The minimum direct gap of SnSiO4 (Pmmm) as a function of pressure

The aim is the pressure that brings the minimum direct gap of SnSiO4 (Pmmm) to 2.118 eV within 0.090 eV. The calculations use PBE in GPAW 26.7.0. Calculations are available only at 0, 5, 10 and 20 GPa.

The calculation at 0 GPa, the starting point, gives 1.457 eV. At the extreme setting the first result was too low, which leaves settings on one side only. The next run, at 5 GPa, gave 1.714 eV. From the last two runs, a linear estimate puts the target at about 12.9 GPa. The closest available setting is 10 GPa, which gives 1.955 eV. The change went the right way but fell short. Continuing to 20 GPa gives 2.400 eV. Neither 10 GPa nor 20 GPa reaches 2.118 eV within the tolerance, although the two neighbouring settings bracket it. A linear fit through both results gives about 13.7 GPa. The best available setting is 10 GPa, with 1.955 eV.